### Candidates among crystals of the CdI2 type for a wanted density

The question was which of these 9 crystals of the CdI2 type has a density of 5.6 g/cm³, give or take 0.2 g/cm³. I ran the candidates one by one with revPBE+D4 in GPAW. These are the known mean atomic masses of the candidates:

| candidate | mean atomic mass (u) |
|---|---|
| ZrSe2 | 83.1 |
| ZrS2 | 51.8 |
| TiSe2 | 68.6 |
| PtS2 | 86.4 |
| SnS2 | 60.9 |
| PdTe2 | 120.5 |
| HfS2 | 80.9 |
| TaS2 | 81.7 |
| TaSe2 | 113.0 |

The choice follows a trend seen for crystals of the CdI2 type: where the mean atomic mass is higher, the density is mostly higher too.

The first candidate was TaSe2. Its density came out at 8.9 g/cm³. Too high. Next was TiSe2, with a lower mean atomic mass of 68.6 u. The result was 5.5 g/cm³. This one fits, so I stopped here.